I want to find, among 11 crystals that contain mercury, one with a maximum zone-centre phonon frequency without LO shift of 326.85 cm⁻¹, within 7.00 cm⁻¹. I compute the candidates one after another with Stillinger-Weber in LAMMPS 22 Jul 2025. From earlier calculations I already have the bulk modulus for every candidate:

```
candidate,structure,bulk modulus (GPa)
CdHgTeS,Pmm2,50.06
Cd4HgS5,I-4m2,62.47
Hg5Te3Se2,R3m,45.61
Hg4Te2SeS,P-42m,48.99
ZnCdHg2Te4,Pmm2,44.77
Hg2TeSe,P3m1,46.36
Zn2CdHgTe4,I-4,47.55
ZnCdHgSe3,Imm2,56.62
Zn2Cd2HgS5,R3m,78.05
Hg8SeS7,P3m1,66.14
Zn2CdHgSe4,P3m1,59.77
```

In earlier results for crystals that contain mercury, the ones with a higher bulk modulus have mostly shown a higher maximum zone-centre phonon frequency without LO shift. This guides which candidate I try next. I begin with Zn2Cd2HgS5 and obtain a maximum zone-centre phonon frequency without LO shift of 446.69 cm⁻¹. Since the result exceeds the target, I choose Zn2CdHgSe4, with a lower bulk modulus of 59.77 GPa. It yields 321.24 cm⁻¹. That matches the target of 326.85 cm⁻¹ within the tolerance, and I stop after two runs.